The task is to find out at which strain along [010] under uniaxial stress the minimum direct gap of HfO2 (Pca2_1) equals 6.557 eV, within 0.005 eV, using calculations with HSE06@PBE in GPAW. Before these calculations, the crystal structures had been relaxed with a different method, PBEsol. One practical point before we go on: calculations can be done only at -1.6, -0.8, 0, +0.8 and +1.6 %.

We start at +1.6 % and get 6.614 eV.

Here is what we know so far: the first run used the end of the range, and its value is too high. The remaining settings all lie on one side of it. Trying +0.8 % next, we get 6.613 eV.

The last step went the right way but not far enough, so we go further, to 0 %. This gives 6.585 eV.

Following a straight line through the last two runs, the target should be at about −0.80 %. So we try −0.8 %, the nearest available setting, and get 6.554 eV.

This result is within the tolerance, and we are done after four runs.